The task is to determine the biaxial strain in the (001) plane that brings the density of Cu2ZnSnS4 (I-42m) to 4.44 g/cm³ ± 0.01 g/cm³, by calculations with PBE in CP2K 2026.2. Runs can be performed at -0.8, 0, +0.8 and +1.6 % and at no other settings.

The first run, at 0 %, gives 4.41 g/cm³. So far the result is too low. It is known that stretching a crystal usually lowers its density. The search therefore moves to -0.8 %, which gives 4.44 g/cm³. With the target at 4.44 g/cm³, the result falls within the tolerance. The search therefore stops.